For 10 crystals of the CsCl type, the aim was to find one with an elastic constant C11 of 317 GPa, within 10 GPa. The elastic constant C11 was obtained one candidate at a time, with PET-MAD-S 1.6 in UPET 0.3.1.

The table below gives the volume per atom for each candidate, as obtained in earlier calculations.

| candidate | volume per atom (Å³) |
|---|---|
| AlCo | 11.2 |
| ZnNi | 11.5 |
| ThBi | 30.6 |
| LiZn | 14.3 |
| LiAu | 15.0 |
| AlRh | 13.2 |
| MgNi | 13.6 |
| LaMg | 31.6 |
| TlI | 38.6 |
| LuHg | 23.7 |

The candidates were chosen with the help of earlier results for crystals of the CsCl type, in which a larger volume per atom mostly goes together with a lower elastic constant C11.

The first candidate taken was LaMg, and its elastic constant C11 came out as 41 GPa. Too low a result was obtained, and the next candidate, AlCo, was picked for its smaller volume per atom of 11.2 Å³. Its result is 321 GPa. The target of 317 GPa is met within the tolerance, so this crystal is the one that was sought.